# Biaxial strain in the (0001) plane and the density of ZnHgSeS (R3m)

We seek the biaxial strain in the (0001) plane at which ZnHgSeS (R3m) has a density of 6.556 g/cm³, within 0.008 g/cm³. The answer comes from Stillinger-Weber calculations in LAMMPS. Only the settings -1, -0.5, 0, +0.5 and +1 % are available for runs.

A first run at 0 % gives 6.518 g/cm³. The value so far is too low. It is known that stretching a crystal usually lowers its density. The next run therefore used −0.5 % and gave 6.556 g/cm³. This is close enough to the target of 6.556 g/cm³. The search stops here.